The strain along [0001] under uniaxial stress at which ScAl2InN4 (P3m1) attains a chosen minimum direct gap

For ScAl2InN4 (P3m1), we searched for the strain along [0001] under uniaxial stress that brings the minimum direct gap to 1.792 eV, allowing a deviation of 0.008 eV, using PBEsol as implemented in Quantum ESPRESSO. Runs are available at -3, -2, -1 and 0 % and at no other settings.

Our first calculation was done at 0 %. It yields 1.673 eV. Because the first run was already at a limit of the range and came out too low, the remaining choices all fall on one side. -2 % was next in line and produced 1.788 eV. The result falls within the tolerance, so this setting is the one we keep.